The question is which of 12 crystals that contain indium has a maximum zone-centre phonon frequency without LO shift of 292.06 cm⁻¹, within 10.00 cm⁻¹. The maximum zone-centre phonon frequency without LO shift is calculated for one candidate at a time with PET-OMAD-S in UPET.

The bulk modulus values below come from earlier calculations, one for each candidate.

| candidate | structure | bulk modulus (GPa) |
|---|---|---|
| YSc3In3N7 | R3m | 180.9 |
| AlGaInSb3 | P3m1 | 46.6 |
| Al2GaIn2N5 | I-4m2 | 164.5 |
| Na2InCuP2 | P-4m2 | 44.3 |
| GaInSbN | P3m1 | 67.7 |
| GaIn2Te2Se | P3m1 | 47.2 |
| In4SbAs2P | R3m | 51.9 |
| Sc3InO | Pm-3m | 100.4 |
| Y2ScInN4 | R-3m | 167.8 |
| Ga3In2SbAs4 | R3m | 54.3 |
| AlIn3As4 | I-42m | 56.3 |
| In5AsP2N2 | Cm | 80.0 |

Earlier results show that, for crystals that contain indium, those with a higher bulk modulus mostly have a higher maximum zone-centre phonon frequency without LO shift. The choice of candidates follows this. The first candidate, GaInSbN, gives 523.08 cm⁻¹. This is too high. Going to a lower bulk modulus leads to Na2InCuP2, at 44.3 GPa, which gives 296.07 cm⁻¹. This crystal matches the target within tolerance, which ends the search.